**Searching among crystals that contain aluminium for a target formation energy**

This search goes through 17 crystals that contain aluminium looking for a formation energy of -0.120 eV/atom (tolerance 0.030 eV/atom). Each candidate is calculated on its own, using PBEsol in the unnamed code. The table below gives the volume per atom of each candidate, taken from earlier calculations.

```
candidate       structure  volume per atom (Å³)
AlGa3Sb2As2            Cm                  25.6
AlGaO3               R-3c                   9.2
Al3P2N             Cmc2_1                  16.3
NbAlCoRh             P4mm                  13.4
Al8As4P3N             R3m                  20.0
Sc3Al3Ga2Ni         P-62m                  16.7
AlGa3In2Sb4As2         Cm                  28.4
AlCo3Ni4             P2/m                  10.7
TiNbAl2            P4/mmm                  16.1
AlIn4Sb2P3             Cm                  27.5
TiAlNiIr             P4mm                  13.3
AlGaIn2Sb4            R3m                  31.7
Zn3AlAg3Sn             Pm                  17.3
TiTaNbAl5          P4/mmm                  16.0
AlWSe2S2             Cmmm                  20.1
Al5GaAs3P3           P3m1                  21.6
Al2GaCu3S6           C2/m                  18.5
```

Earlier work on crystals that contain aluminium suggests a rule of thumb: where the volume per atom is larger, the formation energy is mostly higher too. We follow it here.

Starting with Al8As4P3N: -0.477 eV/atom. Too low, so we chose AlGa3Sb2As2, with a larger volume per atom of 25.6 Å³. It gives -0.202 eV/atom. From a straight line through the last two results, we'd want a volume per atom near 27.3 Å³. AlIn4Sb2P3 comes nearest (27.5 Å³) and gives -0.164 eV/atom. The linear estimate points to a volume per atom of about 29.7 Å³. Closest among the rest is AlGa3In2Sb4As2, with 28.4 Å³. Result: -0.113 eV/atom. This one fits -0.120 eV/atom within the tolerance, so the search ends here after four runs.